Our task is to find the biaxial strain in the (111) plane at which AlNi (CsCl type) has a Fermi velocity of 7.18 ×10⁵ m/s, within 0.01 ×10⁵ m/s. Calculations with PBE, run in FLEUR, will answer it. Before these calculations, the structures were relaxed with a different method, PBEsol. The choice is restricted to -1.6, -0.8, 0, +0.8 and +1.6 %, since these are the only settings at which a run can be made.

The first run, at 0 %, gives 7.30 ×10⁵ m/s. The value is too high, but from one run we cannot tell the direction. So we try +0.8 %, which gives 7.24 ×10⁵ m/s. By a straight-line estimate from the two latest runs, we need about +1.60 %. The closest setting is +1.6 %, which gives 7.18 ×10⁵ m/s. This is within the tolerance, and the search ends here after three runs.

The table below lists all runs described above, in the order in which they were carried out.

| strain (%) | mean Fermi velocity (×10⁵ m/s) |
|---|---|
| 0 | 7.30 |
| 0.8 | 7.24 |
| 1.6 | 7.18 |